You wanted to know which of the 10 crystals of space group F-43m that contain hydrogen has an electronic permittivity of 3.0, within 0.2. Since the electronic permittivity has to be calculated for one candidate at a time, I ran them one after another with PBEsol in VASP.

The table below lists the band gap of each candidate, taken from earlier calculations.

| candidate | band gap (eV) |
|---|---|
| BaZnFeH6 | 1.36 |
| SrCaOsH6 | 2.49 |
| CsKNaAlH6 | 2.14 |
| MgZnFeH6 | 1.92 |
| BaCdFeH6 | 1.46 |
| CsKB6H6 | 4.52 |
| NaBH4 | 6.25 |
| BaMgFeH6 | 1.34 |
| SrMgFeH6 | 1.42 |
| CaMgFeH6 | 1.51 |

Earlier results for crystals of space group F-43m that contain hydrogen show that those with a larger band gap mostly have a lower electronic permittivity, and I used this to guide the choice.

For SrCaOsH6, the first one I calculated, the result was 4.6. Since the result was above the target, I moved to CsKB6H6, with a larger band gap of 4.52 eV, and got 2.9. That matches 3.0, so this crystal is the one the search was after.